**Screening of sheets that contain molybdenum with respect to electron affinity**

A crystal with an electron affinity of 3.81 eV, within 0.06 eV, was searched for among 11 sheets that contain molybdenum. To this end, the electron affinity was computed with GPAW, using PBEsol, for one candidate at a time.

Below, the mean nearest-neighbour distance known from earlier calculations is tabulated for each of the candidates.

```json
[
  {"candidate": "WMoS2O2", "mean nearest-neighbour distance (Å)": 2.137},
  {"candidate": "W3MoSe8", "mean nearest-neighbour distance (Å)": 2.521},
  {"candidate": "CdMoSO6", "mean nearest-neighbour distance (Å)": 1.744},
  {"candidate": "CdMoSeO6", "mean nearest-neighbour distance (Å)": 1.804},
  {"candidate": "WMo3Se8", "mean nearest-neighbour distance (Å)": 2.517},
  {"candidate": "WMo2Se2S4", "mean nearest-neighbour distance (Å)": 2.417},
  {"candidate": "CdMoTeO6", "mean nearest-neighbour distance (Å)": 1.859},
  {"candidate": "WMo2Te6", "mean nearest-neighbour distance (Å)": 2.701},
  {"candidate": "Mo3Se2S4", "mean nearest-neighbour distance (Å)": 2.417},
  {"candidate": "W3MoTe8", "mean nearest-neighbour distance (Å)": 2.705},
  {"candidate": "WMoTeSe3", "mean nearest-neighbour distance (Å)": 2.549}
]
```

The choice of the next candidate was based on earlier results for sheets that contain molybdenum, according to which a larger mean nearest-neighbour distance is mostly accompanied by a smaller electron affinity.

Initially, WMo2Se2S4 was calculated, and its electron affinity was found to be 3.92 eV. The value being above the target, the next candidate was W3MoSe8, which has a larger mean nearest-neighbour distance (2.521 Å). It gave 3.62 eV. A crystal with a smaller mean nearest-neighbour distance was required, since the result was too low. For WMo3Se8, with 2.517 Å, the calculation yielded 3.78 eV. Since this result lies within the tolerance, the search was concluded with this crystal.